We want the Fermi velocity of CoNiO2 (R-3m) at 1.49 ×10⁵ m/s, within 0.02 ×10⁵ m/s. Calculations with PBE in Quantum ESPRESSO 7.5 tell us which biaxial strain in the (0001) plane achieves this. The answer has to come from a fixed set of settings, because runs are possible only at -3.6, -2.4, -1.2 and 0 %.

We start with 0 % and obtain 1.33 ×10⁵ m/s. Our first choice is the setting at one end of the range, and the result is too low. Only one side is left to search. We continue with -1.2 %, which gives 1.48 ×10⁵ m/s. This result meets the target within the tolerance, and the search ends.